### Target band gap for LaYSiGeO7 (P1) and the biaxial strain in the (010) plane that yields it

This entry searches for the biaxial strain in the (010) plane at which LaYSiGeO7 (P1) has a band gap of 6.08 eV, within 0.01 eV. All runs use HSE06 in the unnamed code. Structures were relaxed with PBEsol before these calculations. Runs are available only at 0, +1.2, +2.4 and +3.6 %.

The first run is at 0 %. It gives 6.13 eV.

The first run sat at an extreme setting and came out too high. That leaves settings on one side only. +2.4 % is next. It gives 6.08 eV.

This is within the tolerance. The search ends.